Question: which of 9 crystals that contain zirconium reaches a band gap of 2.29 eV, within 0.10 eV? Candidates are taken one by one and calculated with PBE in VASP 6.6.1. The table below gives the known mean atomic mass of each candidate.

| candidate | structure | mean atomic mass (u) |
|---|---|---|
| Sr2ZrHfO6 | Pmm2 | 54.1 |
| Zr2HfZn | Heusler | 106.6 |
| Y2Zr2O7 | Fd-3m | 42.9 |
| ZrTaNbSe6 | P3m1 | 93.2 |
| Zr3HfCr2N6 | P-3m1 | 53.3 |
| SrZrAl2O6 | P-3m1 | 32.9 |
| ZrSi4GeN8 | P1 | 27.7 |
| Zr2Si3Ge | C2 | 56.6 |
| ZrHfSn2O8 | P222 | 52.9 |

In previous results for crystals that contain zirconium, the band gap is mostly smaller when the mean atomic mass is higher. That trend guides which candidate to try.

The first candidate is Zr2HfZn, with a band gap of 0.00 eV. Below the target. Next is Zr2Si3Ge, with a mean atomic mass of 56.6 u, which is lower. The calculation gives 0.00 eV. That is below the target, so the next candidate has a lower mean atomic mass: ZrSi4GeN8, at 27.7 u. It gives 2.32 eV. The result is within the tolerance. This is the crystal we were searching for.